Screening minimum direct gaps of crystals with the zinc-blende structure

Goal: find, among 11 crystals with the zinc-blende structure, a crystal whose minimum direct gap is 5.649 eV within 0.200 eV. Calculations use optB86b-vdW in VASP, one candidate at a time. Already available for every candidate is the mean atomic mass, listed here.

| candidate | mean atomic mass (u) |
|---|---|
| CuBr | 71.7 |
| ScN | 29.5 |
| GaN | 41.9 |
| BAs | 42.9 |
| InP | 72.9 |
| AlSb | 74.4 |
| GaAs | 72.3 |
| BeS | 20.5 |
| CdSe | 95.7 |
| LiCl | 21.2 |
| AlAs | 51.0 |

Among crystals with the zinc-blende structure, a higher mean atomic mass has mostly gone with a smaller minimum direct gap in earlier results, so the choice is made with that in mind.

Starting with ScN, the result is 2.390 eV. With the value too low, BeS comes next for its lower mean atomic mass of 20.5 u, and it gives 5.680 eV. That matches the target within tolerance, and the search ends with this crystal.